Screening films with (001) faces that contain silicon for a target ionisation energy

Which of these 13 films with (001) faces that contain silicon has an ionisation energy of 5.02 eV, within 0.10 eV? We calculate the ionisation energy one candidate at a time, using PBEsol in VASP 6.6.1. From earlier calculations, the band gap of every candidate is known. It is listed below.

```
candidate          crystal structure                     film  band gap (eV)
Al2Si2O7(001)                      –   9 Å, Al at the surface            4.8
ZnSiO3(001)                     C2/m                   11.0 Å            2.9
NaScSi2O6(001)                  C2/c                    7.7 Å            1.9
ScAlSi2O7(001)                     –   9 Å, Sc at the surface            2.4
BaSiN2(001)                     Cmce                   11.3 Å            2.1
Al2Ga2SiO8(001)                 C2/m                   22.4 Å            1.8
LiInSi2O6(001)                  C2/c                    5.1 Å            1.3
SiGeSn(001)                     C2/m         10.6 Å, H-capped            0.8
Zr5Si5Se4O16(001)                  –  13 Å, Se at the surface            0.4
SiO2(001)                     rutile                    9.4 Å            2.4
Si(001)                      diamond          9.5 Å, H-capped            1.2
Si5S2O8(001)                       –    9 Å, S at the surface            2.9
SiN2(001)                       Pa-3                   11.1 Å            3.3
```

For films with (001) faces that contain silicon, earlier results show a trend: those with a larger band gap mostly have a higher ionisation energy. The search uses this. NaScSi2O6(001) is calculated first and gives 5.60 eV. Too high. We choose LiInSi2O6(001), with a smaller band gap of 1.3 eV. It gives 6.05 eV. LiInSi2O6(001) breaks the rule of thumb. Its result is further from the target, so the band gap alone is not enough. The search continues. With the result above the target, we turn to a smaller band gap. The candidate Zr5Si5Se4O16(001) has a band gap of 0.4 eV and gives 4.77 eV. A linear estimate puts the target at about 0.6 eV in band gap. The nearest candidate left is SiGeSn(001), with 0.8 eV. Result: 4.65 eV. SiGeSn(001) went the wrong way. So the band gap is not all that counts. We go on. Since the result is below the target, I moved to a larger band gap and took Si(001) (1.2 eV), which gave 5.05 eV. That matches the target of 5.02 eV. This is the crystal sought.